We ask which of 13 films with (110) faces has an electron affinity of 4.46 eV, within 0.10 eV. The electron affinity is calculated with PBE+D3(BJ) in GPAW, one candidate at a time. The structures used here had previously been relaxed with PBEsol. As a starting point, the following table gives the band gap of each candidate, taken from earlier calculations.

| candidate | crystal structure | film | band gap (eV) |
|---|---|---|---|
| GaP(110) | zinc blende | 3.9 Å | 1.9 |
| Zn2GeO4(110) | I-42d | 12.6 Å | 2.1 |
| AlCuTe2(110) | I-42d | 8.5 Å | 0.9 |
| InCuSe2(110) | I-42d | 6.1 Å | 0.6 |
| AlN(110) | rock salt | 5.7 Å | 0.8 |
| CsKS(110) | half-Heusler | 5.5 Å | 1.7 |
| KF(110) | rock salt | 5.6 Å | 4.4 |
| GaCuSe2(110) | I-42d | 5.9 Å | 0.6 |
| SiO2(110) | rutile | 5.9 Å | 4.2 |
| BeSe(110) | zinc blende | 10.9 Å | 2.3 |
| ZnBeO2(110) | I-42d | 9.0 Å | 2.8 |
| GaSb(110) | zinc blende | 8.6 Å | 0.5 |
| C(110) | diamond | 6.3 Å, H-capped | 2.3 |

For films with (110) faces, earlier results indicate that the electron affinity is mostly smaller where the band gap is larger. This relation helps in choosing which candidate to try.

Starting with AlCuTe2(110), we obtain an electron affinity of 4.14 eV. As the value is too low, the next candidate should have a smaller band gap. For InCuSe2(110), with 0.6 eV, the calculation gives 4.45 eV. That crystal meets the target within the tolerance, so the search concludes here, having taken two runs.